For Ba2SrTi3O9 (P4/mmm), the strain along [100] under uniaxial stress is sought at which the minimum direct gap amounts to 1.919 eV, with a tolerance of 0.007 eV. Calculations with PBEsol in VASP serve to find it. The settings open to calculation are restricted to -4.5, -3, -1.5 and 0 %.

The first run, at -3 %, gives 1.901 eV. The value obtained is too low. To establish which way to go, a further run is carried out at -1.5 %, which yields 1.936 eV. Although the results for the neighbouring settings -3 % and -1.5 % lie on either side of the target of 1.919 eV, both fall outside the tolerance. The best available result is therefore that for -1.5 %, namely 1.936 eV. If the result is assumed to vary linearly between -3 % and -1.5 %, the target corresponds to about -2.2 %.